**Screening crystals of space group Pm that contain phosphorus for a target volume per atom**

Out of 11 crystals of space group Pm that contain phosphorus, the goal is one with a volume per atom of 25.14 Å³, within 0.50 Å³. Candidates are calculated one after another with PBEsol in VASP.

The mean atomic mass is already known for every candidate, as listed below.

```
candidate      mean atomic mass (u)
In2B2AsPN2                       48
Al2In2BiP3                       73
AlIn7AsP7                        70
Li6VPO8                          16
AlGa7Sb2P6                       59
Ga3SbAsP                         73
Al2GaIn2As2P3                    60
GaInSbP                          84
AlGa2InSbP3                      62
AlGa3SbPN2                       52
AlIn2PN4                         43
```

A rule of thumb from earlier work on crystals of space group Pm that contain phosphorus: where the mean atomic mass is higher, the volume per atom is mostly larger. This guides the choice here. I started with AlGa2InSbP3, which gives 23.42 Å³. That is too low, so the next candidate should have a higher mean atomic mass: AlIn7AsP7, with 70 u. It gives 25.05 Å³. So this crystal is the one, found after two runs.